We want a crystal with a Young's modulus of 47 GPa, within 3 GPa, from a list of 8 crystals of space group Pmm2. Method: PBE+D3(BJ), program: unnamed code, one candidate per run.

For a start, here is the mean nearest-neighbour distance of each candidate from earlier calculations.

| candidate | mean nearest-neighbour distance (Å) |
|---|---|
| ZnCdTeSe | 2.69 |
| ZnBeTeSe | 2.46 |
| SrHgPBr | 2.76 |
| NbW2MoS8 | 2.41 |
| ZnSn3O4 | 2.12 |
| ReW2MoS8 | 2.40 |
| Ti2BrN2Cl | 2.17 |
| WMo3S8 | 2.40 |

Earlier work on crystals of space group Pmm2 suggests a rule of thumb: where the mean nearest-neighbour distance is larger, the Young's modulus is mostly lower. We follow it here.

The first run is NbW2MoS8, giving 105 GPa. Since the value exceeds the target, the next candidate is SrHgPBr, whose mean nearest-neighbour distance is larger at 2.76 Å. Its result is 33 GPa. From a straight line through the last two results, we'd want a mean nearest-neighbour distance near 2.69 Å. ZnCdTeSe comes nearest (2.69 Å) and gives 32 GPa. That went the wrong way for ZnCdTeSe. Mean nearest-neighbour distance clearly isn't the whole story, but the search goes on. Since the result is below the target, I picked ZnBeTeSe, with a smaller mean nearest-neighbour distance of 2.46 Å. Its result is 45 GPa. This is the crystal we were looking for, found after four runs.